Search over pressure for V2ZnO6 (C2/m): the minimum direct gap should come to 2.381 eV within 0.006 eV. Calculations: r2SCAN+rVV10, VASP. The calculations used structures previously relaxed with r2SCAN. The available settings are 0, 2, 4, 6 and 8 GPa, and no runs can be made at other values.

Starting at 0 GPa, the result is 2.471 eV. The first run used a setting at one end of the available range, and its value came out too high. Only settings on one side remain, so the next run uses 4 GPa. It gives 2.381 eV. This is within the tolerance, so the search ends.